**Uniaxial stress of K2Hg3Ge2S8 (C2) as a function of strain along [100] under uniaxial stress**

Calculations with PBEsol in VASP determine the strain along [100] under uniaxial stress at which the uniaxial stress of K2Hg3Ge2S8 (C2) comes to 0.308 GPa, within 0.050 GPa. The available settings are limited to -3, -1.5, +1.5 and +3 %.

A first calculation at -1.5 % yields -0.235 GPa.

So far the value was too low. The next setting, +1.5 %, lies on the side indicated by the fact that more stretching needs more tensile stress. Its result was 0.292 GPa.

The target of 0.308 GPa is met within the tolerance, and the search is complete.